Goal for MoTeSe (P3m1): find the biaxial strain in the (0001) plane at which its density reaches 7.37 g/cm³, within 0.01 g/cm³. We calculate this with rev-vdW-DF2 in Quantum ESPRESSO. The available settings are limited to -0.75, 0, +0.75 and +1.5 %, and the answer must be sought among these.

Starting point 0 %, result 7.29 g/cm³. With the value too low and knowing that stretching a crystal usually lowers its density, we step over to -0.75 %. That run gives 7.37 g/cm³. That is within the tolerance, so the search stops here after two runs.